### Biaxial strain in the (001) plane as a means of setting the volume per atom of AlFe (CsCl type)

This study seeks the biaxial strain in the (001) plane that brings the volume per atom of AlFe (CsCl type) to 11.72 Å³, within 0.02 Å³, by means of CHGNet 0.3.0 calculations with the chgnet package. The available runs are restricted to settings of -2, -1, 0, +1 and +2 %.

The search starts at 0 % and returns 11.83 Å³.
The value obtained so far is too high. Since stretching a crystal usually gives it more volume, the next run used −2 %, which gave 11.66 Å³.
A linear estimate from the last two runs gives about −1.3 %. The nearest setting that can be used is −1 %, yielding 11.72 Å³.
The value thus meets the target of 11.72 Å³ within the stated tolerance, and the search ends here after three runs.